We looked for the biaxial strain in the (010) plane at which the density of Y2Zn4CoPb4 (Pmm2) comes to 8.861 g/cm³, allowing a tolerance of 0.010 g/cm³. Each run used PET-OMat-S in UPET. Calculations are available only at the following settings: -1, 0, +1 and +2 %.

The search begins at 0 %, which gives 8.955 g/cm³. The value so far is too high. Since stretching a crystal usually lowers its density, the next setting to try is +2 %, which gives 8.794 g/cm³. From the last two runs, a linear estimate places the target at about +1.2 %. At +1 %, the closest available setting, the result is 8.868 g/cm³. The search is finished: the result lies within the tolerance, reached in three runs.